## Finding a target formation energy among crystals that contain tungsten

Among 9 crystals that contain tungsten, one is sought whose formation energy lies within 0.0200 eV/atom of −0.2388 eV/atom. Candidates are calculated one after the other, using PBEsol in VASP.

Below is the mean nearest-neighbour distance for every candidate. These values were calculated earlier.

| candidate | mean nearest-neighbour distance (Å) |
|---|---|
| VIr4W3 (Imm2) | 2.633 |
| HfWSiGeO8 (Imm2) | 1.854 |
| Pd3W3Si2Ge (P-6) | 2.445 |
| TaWC2 (C2/m) | 2.155 |
| Al5W (R32) | 2.714 |
| V2WCN2 (Pm) | 1.951 |
| Cu5IrWMo (Amm2) | 2.538 |
| Hf3W2Si3 (P6_3/mcm) | 2.639 |
| Ta2W2Mo3 (C2/m) | 2.732 |

Among crystals that contain tungsten, those with a larger mean nearest-neighbour distance mostly have a higher formation energy. The search uses this as a guide. Cu5IrWMo is calculated first. It gives 0.2368 eV/atom. The result is above the target. The next candidate should have a smaller mean nearest-neighbour distance. Pd3W3Si2Ge, at 2.445 Å, gives −0.1454 eV/atom. Above the target. The search turns to TaWC2, whose mean nearest-neighbour distance is 2.155 Å, a smaller value. Its result is −0.2455 eV/atom. This crystal is the match. The search took three runs.